**Search over strain along [010] under uniaxial stress for a target uniaxial stress in GaAlSb2 (Pm)**

The target is a uniaxial stress of -0.60 GPa ± 0.10 GPa for GaAlSb2 (Pm). The strain along [010] under uniaxial stress is varied, and each setting is evaluated with PBEsol in VASP. Calculations are available only at -1.6, -0.8, +0.8 and +1.6 %.

The first setting tested was +1.6 %, giving 1.23 GPa. Because more stretching needs more tensile stress, a result that is too high indicates on which side the next setting lies. +0.8 % was therefore run, giving 0.63 GPa. Joining the last two results by a straight line puts the target at roughly -0.84 %. At -0.8 %, the nearest available setting, the result was -0.65 GPa. The target of -0.60 GPa is thereby met within the tolerance, and the search was stopped.